Selection of a crystal with a chosen minimum direct gap from crystals of space group I-4m2

This search runs through 15 crystals of space group I-4m2 to find a minimum direct gap of 3.895 eV, allowing 0.100 eV. Calculations with mBJ in VASP are done for one crystal at a time. All structures had been relaxed with PBEsol before these calculations.

The candidates and their known mean atomic masses are listed here.

\begin{tabular}{lr}
\hline
candidate & mean atomic mass (u) \\
\hline
AlIn2AsP2 & 66 \\
ZnCd2Se3 & 88 \\
TiSi2SnO8 & 29 \\
In3SbP2 & 88 \\
Hf2TiSiO8 & 47 \\
Mg3ZnCd4Te8 & 101 \\
Al2InP3 & 44 \\
Zn4CdTe5 & 101 \\
HfTiSiGeO8 & 38 \\
Zn3Te2Se & 88 \\
Sc2GeTe4 & 96 \\
Al5As2P3 & 38 \\
Cd3SeS2 & 80 \\
Si2SnC3 & 35 \\
Al2GaP3 & 36 \\
\hline
\end{tabular}

Previous results for crystals of space group I-4m2 relate the two properties. Those with a higher mean atomic mass mostly have a smaller minimum direct gap, and this directs the choice.

The first candidate is HfTiSiGeO8. Its minimum direct gap comes out as 3.704 eV.

This is too low, so a crystal with a lower mean atomic mass is next: Si2SnC3, with 35 u. It gives 2.557 eV.

Contrary to the expected tendency, Si2SnC3 lies further from the target than before. The mean atomic mass alone does not decide the outcome, and the search goes on. Since the value is too low, the search moves to a lower mean atomic mass. TiSi2SnO8, with 29 u, gives 3.866 eV.

This is the crystal sought. The search ends after three runs.